Finding the biaxial strain in the (10-10) plane at which Mn3PtN (R-3m) attains a target maximum atomic spin moment

The question here is at which biaxial strain in the (10-10) plane the maximum atomic spin moment of Mn3PtN (R-3m) reaches 2.283 μB, within 0.020 μB. I answered it with PBEsol calculations in VASP. Only a fixed set of settings could be run, namely 0, +1, +2 and +3 %.

A first run at +2 % resulted in 2.372 μB. Too high a value and no indication of direction led to a second run, at +3 %, which yielded 2.483 μB. A straight line through the last two runs reaches the target at about +1.2 %. The nearest available setting is +1 %, and it gave 2.284 μB. This is within the tolerance, so the search ended there after three runs.

The complete sequence of runs is given below.

<table>
<tr><th>strain (%)</th><th>max. spin moment of an atom (μB)</th></tr>
<tr><td>2</td><td>2.372</td></tr>
<tr><td>3</td><td>2.483</td></tr>
<tr><td>1</td><td>2.284</td></tr>
</table>